At which biaxial strain in the (001) plane does MnFe3Ni4 (P2/m) attain a maximum atomic spin moment of 2.413 μB, within a tolerance of 0.005 μB? Calculations with AM05 in SIESTA 5.4.2 are used to answer this. All calculations were performed on structures that had been relaxed beforehand with PBEsol. The set of admissible settings is restricted to -1.5, -0.75, 0, +0.75 and +1.5 %.

A first calculation is carried out at 0 %. It gives 2.464 μB.

The target has been exceeded. A second point is needed to determine the direction, so a run at -1.5 % follows, giving 2.414 μB.

The deviation from 2.413 μB is within the tolerance. The search is therefore complete after two runs.